**Finding the biaxial strain in its plane that gives GeSnBi4Te8 (single layer) its wanted minimum direct gap**

The aim is to find the biaxial strain in its plane at which GeSnBi4Te8 (single layer) attains a minimum direct gap of 0.90 eV, to within 0.01 eV. Calculations with PBE in CP2K provide the answer. Only the settings 0, +1.2, +2.4 and +3.6 % enter the calculations, so the answer must come from among them.

At 0 %, the first calculation yields 0.98 eV.

With the first run at the edge of the range and its value too high, every remaining candidate lies on one side. The search turns to +2.4 % and obtains 0.90 eV. The value now falls within the tolerance, which ends the search after two runs.